# Searching crystals that contain selenium for a chosen minimum direct gap

This part looks for a crystal among 10 crystals that contain selenium whose minimum direct gap is 1.49 eV, with a tolerance of 0.04 eV. Candidates are calculated one after the other with r2SCAN+D4, using the unnamed code. Before the search starts, the mean atomic mass of each candidate is known. The values are given below.

<table>
<tr><th>candidate</th><th>structure</th><th>mean atomic mass (u)</th></tr>
<tr><td>BeCd5Te4Se2</td><td>P3m1</td><td>103.3</td></tr>
<tr><td>Ga4TeSe2S</td><td>P3m1</td><td>74.6</td></tr>
<tr><td>Mg5SeS4</td><td>R3m</td><td>32.9</td></tr>
<tr><td>Ga2SeS</td><td>P-6m2</td><td>62.6</td></tr>
<tr><td>Bi4SeS5</td><td>Pm</td><td>107.5</td></tr>
<tr><td>Cd4SeS3</td><td>P3m1</td><td>78.1</td></tr>
<tr><td>GaInSe2</td><td>P6_3mc</td><td>85.6</td></tr>
<tr><td>MgSbSe3</td><td>R-3</td><td>76.6</td></tr>
<tr><td>GaSe</td><td>R3m</td><td>74.3</td></tr>
<tr><td>Bi2Te2Se</td><td>R-3m</td><td>150.4</td></tr>
</table>

Earlier results for crystals that contain selenium show that those with a higher mean atomic mass mostly have a lower value of the minimum direct gap. This was used to guide the choice of candidates. For the first candidate, Bi2Te2Se, the calculated minimum direct gap is 0.59 eV. This is too low, so the next candidate has a lower mean atomic mass: Bi4SeS5, with 107.5 u. It gives 0.96 eV. A straight line through the two latest results points to a mean atomic mass near 46.0 u. The remaining candidate closest to this is Mg5SeS4 (32.9 u). The calculation yields 3.46 eV. A linear estimate points to a mean atomic mass of about 91.7 u. Among the remaining crystals, GaInSe2 is closest (85.6 u). For it, 0.96 eV is found. The last two results give a straight line. The target lies at a mean atomic mass of about 74.4 u. Of the candidates left, GaSe is closest (74.3 u). It gives 1.48 eV. Since this lies within the tolerance, this crystal is the one being searched for.